**Strain along [001] under uniaxial stress required for a given uniaxial stress of Si2Ge (I-4m2)**

The aim is to find the strain along [001] under uniaxial stress at which Si2Ge (I-4m2) has a uniaxial stress of -0.98 GPa, within 0.20 GPa. The uniaxial stress is calculated with PET-OMAD-S in UPET. Runs are possible only at the following settings: -2, -1, +1 and +2 %.

A first calculation at +1 % gives 0.91 GPa. -1 % is chosen next because the value so far is too high and more stretching needs more tensile stress. It gives -0.89 GPa. This meets the target of -0.98 GPa within the tolerance, and the search is complete after two runs.